Among 13 crystals that contain indium, we search for one with a band gap of 1.939 eV, within 0.080 eV, calculating each candidate in turn with LDA in ABINIT. Each candidate's volume per atom comes from earlier calculations and appears in the table below.

| candidate | volume per atom (Å³) |
|---|---|
| In3P2N (I-4m2) | 21.033 |
| Sc2InN3 (P3m1) | 14.188 |
| YScIn2N4 (R-3m) | 12.283 |
| In3As2N (I-4m2) | 22.519 |
| Sc3InC (Pm-3m) | 17.693 |
| Ga5InN6 (P3m1) | 11.665 |
| LiInSn (half-Heusler) | 23.902 |
| In3AsP2 (P3m1) | 25.522 |
| GaIn3As4 (P-4m2) | 25.952 |
| In2SbAs (P-4m2) | 30.332 |
| AlIn3O6 (R3) | 11.161 |
| InAlN2 (Pmn2_1) | 12.366 |
| GaIn3P4 (P-43m) | 23.308 |

Earlier results for crystals that contain indium show that those with a larger volume per atom mostly have a smaller band gap. This trend guides the choice of candidates. First up is In3As2N, yielding 0.000 eV. The result falls short. The next candidate, AlIn3O6, has a smaller volume per atom of 11.161 Å³ and yields 1.975 eV. The result meets the target of 1.939 eV, so this crystal is the answer.